# Computational screening of films that contain nitrogen by ionisation energy

Using Quantum ESPRESSO with PBE, ionisation energy is calculated candidate by candidate to find which of 10 films that contain nitrogen reaches 6.229 eV within 0.060 eV.

As a starting point, the table below gives the mean nearest-neighbour distance of each candidate from earlier calculations.

| candidate | crystal structure | film | mean nearest-neighbour distance (Å) |
|---|---|---|---|
| AlB3N4(11-20) | P3m1 | 5.4 Å | 1.47 |
| ZnCdBrN(11-20) | R3m | 3.5 Å | 2.18 |
| AlGaIn2N4(010) | Cm | 8.4 Å | 1.95 |
| ScGaN2(11-20) | P3m1 | 5.1 Å | 1.95 |
| Ge3N4(0001) | P6_3/m | 6.2 Å | 1.80 |
| B2PN(11-20) | P3m1 | 7.2 Å | 1.63 |
| ZnGeN2(010) | Pna2_1 | 16.2 Å | 1.90 |
| GaAlN2(11-20) | P3m1 | 6.3 Å | 1.85 |
| ScN(001) | rock salt | 9.0 Å | 2.19 |
| GaN(10-10) | wurtzite | 13.9 Å | 1.92 |

Within films that contain nitrogen, previous results link a larger mean nearest-neighbour distance mostly to a lower ionisation energy. The next candidate is chosen with this in mind.

1. The first candidate, AlGaIn2N4(010), gives an ionisation energy of 5.345 eV.
2. Next is Ge3N4(0001), whose mean nearest-neighbour distance of 1.80 Å is smaller. Its result is 6.190 eV.

This crystal is the one sought, and the search ends after two runs.